Which biaxial strain in the (001) plane gives Ca3SiSe (Imma) a minimum direct gap of 0.52 eV? The tolerance is 0.01 eV. Runs with r2SCAN in the unnamed plane-wave code settle this. The permitted settings are -3, -2, -1 and 0 %. Runs at other settings are not possible.

At -2 % the result is 0.59 eV. This is too high. One run does not show which way to go. A second run at -1 % gives 0.65 eV. A straight line through the two latest points reaches the target at roughly -3.2 %. The setting -3 % comes closest. The run there gives 0.52 eV. This is close enough to the target. No further runs are needed.